The target is a mean nearest-neighbour distance of 2.0897 Å for MgO (rock salt), with a tolerance of 0.0020 Å. The setting varied is the biaxial strain in the (001) plane. Each run uses PBE in Quantum ESPRESSO 7.5. Runs were possible only at the settings 0, +1, +2 and +3 %.

A first calculation at +1 % returns 2.1140 Å. This is too high. One run does not show which direction to go, so a second run is made at +2 %. It gives 2.1009 Å. The last two runs suggest, on a straight line, a setting of about +2.9 %. The closest available choice is +3 %, which gives 2.0886 Å. The result falls within the tolerance. In total, the search took three runs.

Each run mentioned so far appears in the table below. Rows follow the order in which the runs were made.

```
strain (%)  mean nearest-neighbour distance (Å)
1                                        2.1140
2                                        2.1009
3                                        2.0886
```